Search among crystals that contain germanium for a chosen minimum direct gap

This section describes a search among 13 crystals that contain germanium for a minimum direct gap of 6.54 eV, within a tolerance of 0.20 eV. Each candidate was calculated in turn with HSEsol as implemented in VASP 6.6.1. We did not relax the structures again. They had already been relaxed with r2SCAN.

Before the search, the mean atomic mass of each candidate was already available. It is listed below.

```
candidate    structure  mean atomic mass (u)
SiGe          wurtzite                 50.36
SiGe2Sn          P-4m2                 73.01
SiGe              Pmm2                 50.36
Sc2HfGeO7           Cm                 41.18
SiGeO4            P2_1                 27.45
Zr2GeO6         I4/mmm                 39.01
SiGeO4            Imm2                 27.45
GeC        zinc blende                 42.32
GeC3O8              C2                 19.72
MgGeSnS3          P3m1                 51.97
Ge3Te2Se        I4/mmm                 92.01
KGe2BiO6         I-42m                 48.93
TiGeO4            P312                 30.75
```

The choice is guided by earlier results for crystals that contain germanium: those with a higher mean atomic mass mostly have a smaller minimum direct gap.

A first calculation for Ge3Te2Se gives 0.40 eV. The result falls short of the target, which points to a crystal with a lower mean atomic mass. For GeC, with 42.32 u, the value is 4.56 eV. Too low a value calls for a lower mean atomic mass. The next candidate is SiGeO4 (P2_1), at 27.45 u, and it gives 6.45 eV. The search is complete: this is the crystal being looked for.